## Matching a target surface energy within films with (11-20) faces

I look for a surface energy of 0.310 J/m², within 0.060 J/m², among 12 films with (11-20) faces. Each candidate is calculated separately with PBEsol in VASP. The mean nearest-neighbour distance of every candidate is already known from earlier calculations. I list them here.

| candidate | crystal structure | film | mean nearest-neighbour distance (Å) |
|---|---|---|---|
| GaIn2As2P(11-20) | P3m1 | 4.2 Å | 2.4537 |
| Mg2PCl(11-20) | P-6m2 | 11.2 Å | 2.5343 |
| AlInP2(11-20) | P3m1 | 8.0 Å | 2.3842 |
| Ca2N(11-20) | R-3m | 8.9 Å | 2.2645 |
| AlP(11-20) | wurtzite | 5.8 Å | 2.3318 |
| TiNiSi4(11-20) | R-3m | 5.5 Å | 2.3239 |
| AlGaInN3(11-20) | P3m1 | 9.1 Å | 1.9339 |
| Mg2AsCl(11-20) | R3m | 10.9 Å | 2.5679 |
| MgZn3CdSe5(11-20) | R3m | 4.1 Å | 2.4026 |
| ScInN2(11-20) | R-3m | 9.8 Å | 2.1553 |
| AuSbTe2(11-20) | R3m | 4.2 Å | 2.6723 |
| LiMoO2(11-20) | R-3m | 4.1 Å | 2.0054 |

Earlier results for films with (11-20) faces show that those with a larger mean nearest-neighbour distance mostly have a lower surface energy. I use this to choose candidates. I begin with AlInP2(11-20) and get a surface energy of 0.693 J/m². Too high. Moving to a larger mean nearest-neighbour distance, the next choice is GaIn2As2P(11-20) (2.4537 Å), which yields 0.499 J/m². Linear estimate: the target lies near a mean nearest-neighbour distance of 2.5214 Å. The closest remaining candidate is Mg2PCl(11-20) (2.5343 Å), which gives 0.328 J/m². This crystal meets the target. Done after three runs.